The aim is to find the biaxial strain in the (111) plane that gives ReO3 (ReO3 type) a product of resistivity and mean free path of 12.82 ×10⁻¹⁶ Ω m², within 0.02 ×10⁻¹⁶ Ω m². This is worked out with a series of calculations using PBEsol in VASP. Runs are possible at -3, -2, -1 and 0 %, and at no other settings.

The first run, at 0 %, gives 13.21 ×10⁻¹⁶ Ω m². The opening run sat at one end of the range of settings, and its value was too high. With only one direction left to explore, we move to -1 %, which produces 12.95 ×10⁻¹⁶ Ω m². The step was in the right direction but too short, so we go on to -2 % and get 12.87 ×10⁻¹⁶ Ω m². The linear estimate from the last two runs is about -2.6 %. The nearest setting to that is -3 %, and the run there gives 12.81 ×10⁻¹⁶ Ω m². That is within the tolerance, so the search ends here after four runs.